The aim here is to find the biaxial strain in the (010) plane at which the density of Ti3TaAl8 (Imm2) reaches 4.724 g/cm³ within 0.010 g/cm³, using PBEsol calculations in VASP 6.6.1. Runs are available at -2, -1, 0, +1 and +2 % and at no other settings, which means the setting in question can only be one of these.

The first run, at −2 %, gives 4.917 g/cm³. It is known that stretching a crystal usually lowers its density. With the current value too high, this pointed the search toward 0 %, and the run there gave 4.789 g/cm³. A linear estimate from the last two results places the target near +1.0 %. The closest setting available is +1 %, where the value is 4.727 g/cm³. That is close enough to 4.724 g/cm³ to fall within the tolerance, and no further runs were needed.